At which biaxial strain in the (001) plane does the minimum direct gap of SiTe2 (Ibam) reach 0.571 eV, within 0.006 eV? r2SCAN+D3(BJ) calculations in the unnamed plane-wave code are used to find out. Runs are available only at -1.5, -0.75, 0, +0.75 and +1.5 %.

The search starts at 0 %, where the value is 0.511 eV.

The result is below the target. To learn the direction, a run at -0.75 % follows, which gives 0.483 eV.

The last two results, joined by a straight line, point to about +1.61 %. We run the nearest available setting, +1.5 %, and obtain 0.570 eV.

This meets the target: at +1.5 %, the value is 0.570 eV, after three runs.